At what share of Ti replaced by Ge does TiO2 (P3_221) reach a density of 2.922 g/cm³, to within 0.100 g/cm³? I run PBEsol calculations in VASP to answer that. The available runs cover 0, 33.3, 66.7 and 100 %, with nothing in between.

The first run, at 66.7 %, gives 3.499 g/cm³. The value lies above the target. To find the direction, I add a run at 0 %, which gives 2.244 g/cm³. A straight line through the last two runs reaches the target at about 36 %. The nearest setting available is 33.3 %, and it gives 2.862 g/cm³. It falls within the tolerance, which ends the search after three runs.

The table below lists all the runs I describe above, in the order I ran them.

```
share replaced (%)  density (g/cm³)
66.7                          3.499
0                             2.244
33.3                          2.862
```